## Looking through crystals of space group R-3m for a given longitudinal speed of sound

Which of these 14 crystals of space group R-3m has a longitudinal speed of sound of 9.4 km/s, within 0.3 km/s? I answered this with PET-OMAD-S calculations in UPET, one candidate after another.

I list the volume per atom of each candidate here, as known from earlier calculations.

```
candidate  volume per atom (Å³)
LuY2B6                   11.480
Y6ScAlN8                 13.129
NaPt4Sb2                 19.489
Si2B13                    9.001
RbYS2                    26.385
V2MoB6                    8.004
CoPtO2                   10.069
YSc3Sb4                  25.450
Sc6AlN7                  10.722
CsBiSe2                  33.038
Nb2VB6                    8.694
ZrHf                     21.876
ZrTi2B6                   9.032
YAlN2                    11.237
```

For crystals of space group R-3m, earlier results suggest that the longitudinal speed of sound is mostly lower when the volume per atom is larger. I pick the next candidate with this in mind.

My first calculation is for CoPtO2. The result is 5.8 km/s. That is too low, so I take a crystal with a smaller volume per atom: V2MoB6, with 8.004 Å³. It gives 9.2 km/s. The result is close enough to 9.4 km/s, which makes this the crystal I was after.